Screening crystals of two elements by transverse speed of sound

Which of these 13 crystals of two elements reaches a transverse speed of sound of 1.3 km/s? A miss of up to 0.2 km/s is allowed. We compute the transverse speed of sound of one candidate after another, using r2SCAN in the unnamed plane-wave code.

Below is the volume per atom for each candidate. These values come from earlier calculations.

| candidate | structure | volume per atom (Å³) |
|---|---|---|
| CdO | P6_3mc | 16.307 |
| SnO2 | I-42d | 22.361 |
| AlAs | wurtzite | 22.889 |
| SiGe3 | P-4m2 | 22.042 |
| MoSi2 | I4/mmm | 13.358 |
| ZnO | P4_2/mnm | 12.344 |
| Si5Sn | P3m1 | 22.361 |
| In2Ru | P4/mmm | 21.056 |
| ZrBe5 | P6/mmm | 10.399 |
| ZnSe | R3m | 22.747 |
| NbMo3 | Cmmm | 16.155 |
| ZrO2 | P2_1/c | 11.805 |
| HgS | wurtzite | 26.069 |

For crystals of two elements, earlier results link volume per atom and transverse speed of sound. Where the volume per atom is larger, the transverse speed of sound is mostly lower. That steers the search. We begin with AlAs. It gives 3.4 km/s. The result is above the target. We move to HgS, with a larger volume per atom of 26.069 Å³. Its result is 1.4 km/s. So this crystal is the one sought. We stop here.